At which biaxial strain in the (110) plane does the minimum direct gap of NaCl (rock salt) reach 5.03 eV, within 0.01 eV? Calculations with PBE in Elk 10.4.9 answer this. The possible settings are -1.2, 0, +1.2 and +2.4 %. Values between them were not calculated.

At 0 %, the first result is 5.01 eV. This falls short of the target. A second run is needed to find the direction. At -1.2 %, the value is 5.03 eV. The value is within the tolerance of the target, so the search stopped.